Goal: pick, from 11 crystals that contain sulfur, a crystal with an effective electron mass of 0.304 mₑ within 0.010 mₑ. The effective electron mass comes from HSE06 runs in VASP, one candidate at a time. Earlier calculations give the band gap of each candidate, as listed below.

```
candidate    structure  band gap (eV)
CdAu2SnS4        I-42m          0.310
GeSnS4             I-4          3.403
CaMg2S3          P-3m1          3.856
In2S3             R-3c          1.477
GaAuS2            R-3m          1.570
MgPb2SeS2        P-3m1          0.827
GaAgHg2SeS3         Cm          1.052
AlGa3Ag4S8          C2          2.476
Sn4TeSeS6          R3m          1.076
Sn4Se5S3            Cm          1.220
AlGaAu2S4          I-4          1.504
```

Earlier results for crystals that contain sulfur show that a larger band gap mostly goes with a larger effective electron mass. This guides the choice of the next candidate.

We start with AlGaAu2S4, which gives 0.166 mₑ.

Below target. Next comes GeSnS4, with a larger band gap (3.403 eV), and the result is 0.420 mₑ.

The straight line through the two latest results hits the target near a band gap of 2.536 eV. AlGa3Ag4S8, at 2.476 eV, is the nearest remaining choice and returns 0.204 mₑ.

After three runs, the search stops with no hit. The rule that guides it points to a band gap from 2.476 eV to 3.403 eV, and the remaining candidates all lie outside that window. AlGa3Ag4S8 comes closest, with 0.204 mₑ.